Which strain along [1-100] under uniaxial stress gives TiSiC2 (P6_3mc) a volume per atom of 11.666 Å³, within 0.010 Å³? We find out by calculation with SevenNet-l3i5 in SevenNet 0.13.0. Only the settings -4.5, -3, -1.5 and 0 % are open to us.

The starting point is 0 %. There the value is 11.886 Å³. At this point the value is too high. A known fact helps here: stretching a crystal usually gives it more volume. It points the search toward -3 %. The value for -3 % is 11.743 Å³. A linear estimate from the last two runs points to about -4.6 %. The closest setting we can use is -4.5 %. The result there is 11.666 Å³. This meets the target within the tolerance. The search took three runs.

Here is the full list of runs, in the order in which they were made.

| strain (%) | volume per atom (Å³) |
|---|---|
| 0 | 11.886 |
| -3 | 11.743 |
| -4.5 | 11.666 |